Density of ScAlN2 (P4/mmm) as a function of biaxial strain in the (100) plane

Calculations with VASP 6.6.1 at the PBE level are used to find the biaxial strain in the (100) plane at which ScAlN2 (P4/mmm) has a density of 4.160 g/cm³ ± 0.010 g/cm³. No runs are provided outside the set -1.5, 0, +1.5 and +3 %.

A first calculation at 0 % gives 4.066 g/cm³. Value so far: too low. Physically, stretching a crystal usually lowers its density. The search therefore moves to −1.5 %, with the result 4.165 g/cm³. That lies within the tolerance, so no further runs are made.